### Finding the share of Zn replaced by Ag that gives LaZn (CsCl type) a chosen lattice parameter c

The question is which share of Zn replaced by Ag brings the lattice parameter c of LaZn (CsCl type) to 6.442 Å, within 0.006 Å. Runs with PBEsol in VASP 6.6.1 are used to find it. The search is restricted to 0, 33.3, 66.7 and 100 %, since runs are possible at these settings alone.

At 66.7 %, the result is 6.468 Å. Since the value is too high and one run gives no direction, the next run is at 0 %. It yields 6.386 Å. Drawing a straight line through the last two points places the target near 46 %. At 33.3 %, the nearest setting, the result is 6.441 Å. The target was 6.442 Å, and this result lies within the tolerance. The search therefore ends.